We have 10 crystals of three elements. We look for one with a transverse speed of sound of 1.4 km/s, within 0.1 km/s. Each candidate is calculated separately with PET-OMat-S, using UPET.

From earlier calculations, each candidate has a known mean nearest-neighbour distance. The table gives them.

```
candidate,structure,mean nearest-neighbour distance (Å)
NbFeSb,half-Heusler,2.58
Co2NiTe4,spinel,2.49
Zr3HfN4,R-3m,2.28
TaAgW2,Cmm2,2.75
SnPb3C2,C222_1,2.47
In5SbAs4,I-4m2,2.71
Nb5MnGe2,P-4m2,2.60
AlBiS3,P2_1/m,2.50
HfCrN2,P-6m2,2.11
V6CoRh,Pm-3,2.40
```

Earlier results for crystals of three elements show that those with a larger mean nearest-neighbour distance mostly have a lower transverse speed of sound. We use this to choose the next candidate. Start with Nb5MnGe2. Its transverse speed of sound is 2.9 km/s. The value exceeds the target. Next is TaAgW2, with a larger mean nearest-neighbour distance, namely 2.75 Å. The calculation gives 1.4 km/s. This is the crystal sought. We found it after two runs.